## Searching crystals that contain scandium for a chosen mean nearest-neighbour distance

The task is to find, among 16 crystals that contain scandium, a crystal whose mean nearest-neighbour distance is 3.01 Å, to within 0.04 Å. Each candidate is calculated in turn with PBE in GPAW. For each candidate we already know the mean atomic mass, as the following table shows.

| candidate | mean atomic mass (u) |
|---|---|
| ScAl2InN4 (P4mm) | 34 |
| ScAuGe (P6_3mc) | 105 |
| Sc4GaIn (P-6m2) | 61 |
| ScAl2InN4 (I-42m) | 34 |
| ScBiO3 (P3m1) | 60 |
| ScP2 (P6/mmm) | 36 |
| Cs2ScInBr6 (Fm-3m) | 91 |
| YScIn (P3m1) | 83 |
| Y4MgScIr2 (R-3m) | 101 |
| ScCu (CsCl type) | 54 |
| ScAgSe2 (R-3m) | 78 |
| ScCo4Si (P-6m2) | 51 |
| SrScMnFeO6 (R3) | 34 |
| Sc2GeTe3Se (Imm2) | 89 |
| ScNb2AsS4 (P-3m1) | 54 |
| ScNbFe4 (P-6m2) | 60 |

In earlier results for crystals that contain scandium, the mean atomic mass and the mean nearest-neighbour distance have mostly risen together, so that a higher mean atomic mass usually means a larger mean nearest-neighbour distance. We follow this pattern when choosing the next candidate.

For the first candidate, ScAl2InN4 (P4mm), the mean nearest-neighbour distance is 2.03 Å. As the value falls short of the target, a crystal with a higher mean atomic mass is chosen next. This is Y4MgScIr2, at 101 u, and the result is 3.04 Å. This crystal therefore meets the target, and the search stops after two runs.